At what biaxial strain in the (110) plane does W (bcc) reach a density of 19.31 g/cm³, to within 0.03 g/cm³? To find out, we run PBEsol calculations in the unnamed plane-wave code at several settings. You can choose from 0, +0.75, +1.5 and +2.25 %. Other settings cannot be run.

To begin, we calculate at 0 %. The result is 19.48 g/cm³. The current result is too high. It is known that stretching a crystal usually lowers its density, so the search continues with +1.5 %. This gives 19.14 g/cm³. Going by a straight line through the two latest results, the target should be at roughly +0.75 %. So we take +0.75 %, the nearest available, and obtain 19.31 g/cm³. The result falls within the tolerance, which completes the search.